Target: a band gap of 0.42 eV, within 0.03 eV, among 12 crystals that contain mercury. Calculations run one candidate at a time, with PBE in GPAW. Before these runs, all structures were relaxed using PBEsol.

Each candidate is listed with its mean atomic mass, which is already known.

<table>
<tr><th>candidate</th><th>structure</th><th>mean atomic mass (u)</th></tr>
<tr><td>ZnCd3HgS5</td><td>Cm</td><td>76</td></tr>
<tr><td>Zn5HgTe4Se2</td><td>P3m1</td><td>100</td></tr>
<tr><td>MgHg2Te3</td><td>I-4m2</td><td>135</td></tr>
<tr><td>Mn3Hg2O8</td><td>C2/m</td><td>53</td></tr>
<tr><td>MgZnHg2Se4</td><td>C2</td><td>101</td></tr>
<tr><td>ZnHgTeS</td><td>R3m</td><td>106</td></tr>
<tr><td>HgTe</td><td>wurtzite</td><td>164</td></tr>
<tr><td>Sr2HgBi2</td><td>Ibam</td><td>159</td></tr>
<tr><td>HgCdSe2</td><td>P3m1</td><td>118</td></tr>
<tr><td>HgS</td><td>P6_3mc</td><td>116</td></tr>
<tr><td>Be3HgS4</td><td>P-43m</td><td>44</td></tr>
<tr><td>Cd3HgTe2SeS</td><td>Cm</td><td>113</td></tr>
</table>

For crystals that contain mercury, earlier calculations found a smaller band gap mostly where the mean atomic mass is higher. The next candidate is picked on that basis.

The first candidate is Be3HgS4. Its band gap comes out as 2.48 eV.

Since the value is too high, Sr2HgBi2 is tried next for its higher mean atomic mass of 159 u. It gives 0.00 eV.

Following a straight line through the last two results, a mean atomic mass of about 140 u should fit. MgHg2Te3, with 135 u, is the nearest remaining and gives 0.28 eV.

The last two results give a linear estimate of about 123 u for the mean atomic mass. Among the remaining crystals HgCdSe2 is closest, at 118 u. It gives 0.00 eV.

HgCdSe2 breaks the rule of thumb: its result lies further from the target. The mean atomic mass does not settle everything, and the search continues. Since the value is too low, Zn5HgTe4Se2 is tried next for its lower mean atomic mass of 100 u. It gives 0.42 eV.

This is the crystal sought, and the search ends.